There are 9 crystals that contain nitrogen to choose from. We want one whose density is 9.65 g/cm³, within 0.30 g/cm³, and we calculate one candidate at a time with PET-OMat-S in UPET 0.3.1. The mean atomic mass is already known for every candidate. It is listed below.

| candidate | mean atomic mass (u) |
|---|---|
| ZrHfNbN3 (Imm2) | 67.4 |
| Sc5In2N7 (I-4m2) | 39.5 |
| ScTiN2 (P3m1) | 30.2 |
| Ca2BeN2 (I4/mmm) | 23.4 |
| Ta2NbN3 (Imm2) | 82.8 |
| ZrNb3C2N2 (P3m1) | 52.7 |
| Hf2NCl (P-6m2) | 101.6 |
| GaIn2N3 (Pm) | 56.9 |
| Co2BrN (P3m1) | 52.9 |

Earlier results for crystals that contain nitrogen show that those with a higher mean atomic mass mostly have a higher density. We use this to guide the choice.

1. We start the search with ScTiN2 and obtain 4.80 g/cm³.
2. We are below the target, so the next crystal should have a higher mean atomic mass. ZrHfNbN3 fits, with 67.4 u, and gives 9.64 g/cm³.

This crystal meets the target of 9.65 g/cm³. The search took two runs.